### Control of the mean nearest-neighbour distance of GeSn (zinc blende) by the biaxial strain in the (001) plane

The aim is to find the biaxial strain in the (001) plane that brings the mean nearest-neighbour distance of GeSn (zinc blende) to 2.6222 Å within 0.0020 Å. We calculate this with GFN1-xTB in tblite. We compute this quantity only at -3, -1.5, 0, +1.5 and +3 %.

A first calculation at 0 % gives 2.6384 Å. With the current value too high, we turn to -3 %, because stretching a crystal usually moves its atoms apart. This run yields 2.6209 Å. With this value inside the tolerance around the target of 2.6222 Å, the search concludes.